Looking among point defects in crystals that contain sulfur for one with the wanted defect formation energy

We want to find, among 15 point defects in crystals that contain sulfur, one with a defect formation energy of 0.754 eV, give or take 0.100 eV. I calculate the defect formation energy with PBE+D3 in CP2K for one candidate after the other. The table below lists the maximum shift of a host atom for each candidate, taken from earlier calculations.

```
candidate,crystal structure,defect,max. shift of a host atom (Å)
Al4TeSe2S,P3m1,"Se vacancy (site 1 of 2), cell of 31 atoms",0.19
Cd3SeS2,P3m1,"Cd interstitial, cell of 37 atoms",0.17
GeSeS,P3m1,"S vacancy (site 2 of 2), cell of 23 atoms",0.29
MgS,rock salt,"S vacancy, cell of 31 atoms",0.08
Sn4SeS7,Pm,"S vacancy (site 6 of 7), cell of 23 atoms",0.66
Sn2TeS3,P3m1,"S vacancy (site 1 of 3), cell of 23 atoms",0.67
Al2SeS,P-6m2,"Se interstitial, cell of 33 atoms",0.86
Al4Se3S,P3m1,"Se vacancy (site 3 of 3), cell of 31 atoms",0.24
Sb2Te2S,P1,"Te-on-Sb antisite (site 3 of 6), cell of 30 atoms",0.19
Zn3CdSe2S2,P3m1,"Se vacancy (next to 3 Cd and 1 Zn), cell of 31 atoms",0.56
SnSeS,P6_3mc,"Se vacancy, +1.6% biaxial strain in the (0001) plane, cell of 23 atoms",0.66
Cu2ZnSnS4,I-42m,"Zn vacancy, cell of 31 atoms",0.13
La2SO2,P-3m1,"S vacancy, cell of 29 atoms",0.02
SiSnSe2S2,Pm,"Se interstitial, cell of 25 atoms",0.71
Sn4Se3S5,Pm,"Se-on-Sn antisite (site 3 of 4), cell of 24 atoms",0.06
```

Earlier results for point defects in crystals that contain sulfur show that those with a larger maximum shift of a host atom mostly have a lower defect formation energy, so I used that to guide the choice.

I started with the S vacancy in GeSeS, which gave 0.991 eV. The result lies above the target. The next candidate was the Se vacancy in Zn3CdSe2S2, with a larger maximum shift of a host atom of 0.56 Å, and it gave 1.680 eV. Against the rule of thumb, the Se vacancy in Zn3CdSe2S2 took the result further from the target. So the maximum shift of a host atom is only part of the picture, and the search continues. Since the result is above the target, I moved to a larger maximum shift of a host atom and took the S vacancy in Sn2TeS3 (0.67 Å), which gave 1.567 eV. The value is too high, so the next choice was the Se interstitial in Al2SeS, whose maximum shift of a host atom is larger at 0.86 Å. It came out at -0.091 eV. The linear estimate from the last two results is a maximum shift of a host atom of about 0.76 Å. The remaining candidate nearest to that is the Se interstitial in SiSnSe2S2, at 0.71 Å, and it gave 0.794 eV. Since that is close enough to 0.754 eV, this crystal is the one the search was meant to find, and the search ends after five runs.